**Tuning the volume per atom of Al2O3 (R-3c) through the pressure**

Which pressure gives Al2O3 (R-3c) a volume per atom of 8.586 Å³? We accept any result within 0.010 Å³. To find out, we run PBE+D3(BJ) calculations in Quantum ESPRESSO. Keep in mind that only a few settings are available. They are 0, 1.5, 3 and 6 GPa.

The first run is at 0 GPa. It gives 8.638 Å³. The current value is too high. Here the physics helps, since pressure lowers the volume per atom. The next setting is therefore 3 GPa. It gives 8.533 Å³. The last two runs define a straight line. That line hits the target near 1.5 GPa. We run at 1.5 GPa, the nearest setting, and obtain 8.585 Å³. We are done. The run at 1.5 GPa gives 8.585 Å³, close enough to 8.586 Å³. In total we needed three runs.